This section determines the pressure required for ZnF2 (rutile) to reach a lattice parameter a of 4.497 Å within 0.010 Å. All runs were performed in Quantum ESPRESSO 7.5 at the PBEsol level. The runs are restricted to the settings 0, 4, 8 and 16 GPa.

The first setting tested was 8 GPa, giving 4.591 Å.

It is known that pressure usually shortens the lattice parameters. Because the current value is too high, 16 GPa was chosen next, and it yielded 4.501 Å.

This lies within the tolerance, and the search was completed.